Adjustment of strain along [001] under uniaxial stress to reach a set uniaxial stress for PdPb2 (I4/mcm)

This search determined the strain along [001] under uniaxial stress at which the uniaxial stress of PdPb2 (I4/mcm) equalled -0.6 GPa within 0.1 GPa, using PET-OMat-S in UPET 0.3.1. Calculations could be carried out only at -3, -1.5, +1.5 and +3 %.

The search began at +3 %, where the calculation gave 1.8 GPa. The value so far was too high. Since more stretching needs more tensile stress, the next run used -1.5 %, which gave -0.7 GPa. This lay within the tolerance, and no further settings were tried.